**Finding the biaxial strain in the (0001) plane that gives GeTe (R3m) a chosen volume per atom**

Using PBEsol in VASP, I searched for the biaxial strain in the (0001) plane at which GeTe (R3m) has a volume per atom of 25.75 Å³, with a tolerance of 0.06 Å³. Only a fixed set of settings was available for the calculations, namely -1.5, 0, +1.5 and +3 %, so the answer has to be one of these.

A first run was made at 0 %, and the result is 26.18 Å³.

It is known that stretching a crystal usually gives it more volume. As the result up to this point was too high, this pointed towards -1.5 %, which gave 25.76 Å³.

This is within the tolerance, so the search ended here.